Selecting a crystal by volume per atom among crystals of space group P6/mmm

This search looks among 16 crystals of space group P6/mmm for a volume per atom of 22.52 Å³, within 1.00 Å³, calculating one candidate at a time with PBE in the unnamed plane-wave code.

Known values of mean atomic mass for all candidates are as follows.

| candidate | mean atomic mass (u) |
|---|---|
| HfC5 | 39.8 |
| MoPb2 | 170.1 |
| BO | 13.4 |
| V | 50.9 |
| ZrHfSe3 | 101.3 |
| W2Si | 131.9 |
| Ge4N | 60.9 |
| ScHf2 | 134.0 |
| Na3Ti2O | 30.1 |
| Hf3TiN3 | 89.3 |
| ZrH4 | 19.1 |
| CuSn3 | 104.9 |
| Ti2NbC3 | 37.4 |
| Mg3CdS2 | 41.6 |
| Be3OsC2 | 40.2 |
| B3As | 26.8 |

Earlier results for crystals of space group P6/mmm show that those with a higher mean atomic mass mostly have a larger volume per atom, and this guides the choice.

The search begins with ZrH4, which gives 7.58 Å³.

Since the result is too low, Hf3TiN3 is chosen for its higher mean atomic mass (89.3 u). It gives 22.94 Å³.

This matches the target of 22.52 Å³ within the tolerance, and after two runs the crystal sought has been found.